# A search among crystals that contain tin for a given band gap

This search covers 9 crystals that contain tin. We seek a band gap of 1.36 eV within 0.10 eV. Each candidate is calculated in turn with PBEsol in GPAW. We used structures relaxed with LDA. We already know the mean atomic mass of all candidates. The table shows it.

| candidate | structure | mean atomic mass (u) |
|---|---|---|
| Ba2TiSnO6 | P4mm | 54 |
| Si5SnC6 | P3m1 | 28 |
| GeSnO3 | Amm2 | 48 |
| ZnSnSe2 | I4/mcm | 86 |
| Pd3Sn | P-6m2 | 109 |
| GaInCd3SnO8 | Cm | 55 |
| Sn3C | P-3m1 | 92 |
| BaSrHfSnO6 | P4mm | 62 |
| K2SnAs2S6 | P-3 | 49 |

The choice follows a trend from earlier results for crystals that contain tin: where the mean atomic mass is higher, the band gap is mostly smaller. First, GeSnO3: the band gap is 1.47 eV. This is too high, so a crystal with a higher mean atomic mass is next: K2SnAs2S6, with 49 u. It gives 1.33 eV. The result is close enough to 1.36 eV, so this is the crystal looked for.